## Selecting from crystals that contain silicon by estimated Vickers hardness

We searched 11 crystals that contain silicon for one with an estimated Vickers hardness of 20.8 GPa, to within 0.7 GPa. Candidates were calculated one after the other with MACE-MPA-0 in MACE. Earlier calculations give the formation energy of every candidate. These values are collected in the table below.

```json
[
  {"candidate": "SiGe2Sn", "structure": "P-4m2", "formation energy (eV/atom)": 0.0800},
  {"candidate": "Si5Ge6Sn", "structure": "Cm", "formation energy (eV/atom)": 0.0523},
  {"candidate": "Si7GeSnC7", "structure": "R3m", "formation energy (eV/atom)": 0.1790},
  {"candidate": "Si6GeSn", "structure": "P-42m", "formation energy (eV/atom)": 0.0754},
  {"candidate": "Si3GeSn2", "structure": "P3m1", "formation energy (eV/atom)": 0.1188},
  {"candidate": "Si5SnC6", "structure": "P31m", "formation energy (eV/atom)": -0.0630},
  {"candidate": "SiGe", "structure": "zinc blende", "formation energy (eV/atom)": 0.0272},
  {"candidate": "Si13Ge", "structure": "R3m", "formation energy (eV/atom)": 0.0034},
  {"candidate": "SiGeSn2", "structure": "Pm", "formation energy (eV/atom)": 0.1044},
  {"candidate": "Si7SnC8", "structure": "P3m1", "formation energy (eV/atom)": -0.0880},
  {"candidate": "SiGe4Sn", "structure": "P2_1", "formation energy (eV/atom)": 0.0322}
]
```

Among crystals that contain silicon, a higher formation energy mostly goes with a lower estimated Vickers hardness, according to earlier results. This guides which candidate to try next.

Starting with SiGe4Sn, we obtain an estimated Vickers hardness of 5.3 GPa. This is below the target, so we turned to Si7SnC8, whose formation energy of −0.0880 eV/atom is lower. Its result is 21.2 GPa. This crystal satisfies the target of 20.8 GPa, which ends the search.